For AlIn2As2P (Imm2), the aim is a band gap of 1.873 eV, within 0.040 eV. The share of In replaced by Ga is varied, and each setting is calculated with HSE06@PBE in GPAW 26.7.0. The atomic positions and cell shapes had been optimised with PBEsol in advance. No settings other than 0, 25, 50, 75 and 100 % can be run.

The first setting tried is 25 %. It gives 1.457 eV. The value so far falls short of the target. To find the direction, a second run is made at 75 %, which gives 1.846 eV. This meets the target of 1.873 eV within the tolerance. Two runs were needed in total.